We look for the biaxial strain in the (001) plane that brings the mean nearest-neighbour distance of Zn3CdSeS3 (Cm) to 2.3881 Å within 0.0008 Å, using PBE in VASP. Only -0.8, 0, +0.8 and +1.6 % are available as settings for the runs.

A first run at 0 % returns 2.3942 Å.

The current result is too high. We use the fact that stretching a crystal usually moves its atoms apart and choose -0.8 % as the next setting. This run gives 2.3885 Å.

This matches the target 2.3881 Å within the tolerance, so no further run is needed. The search uses two runs.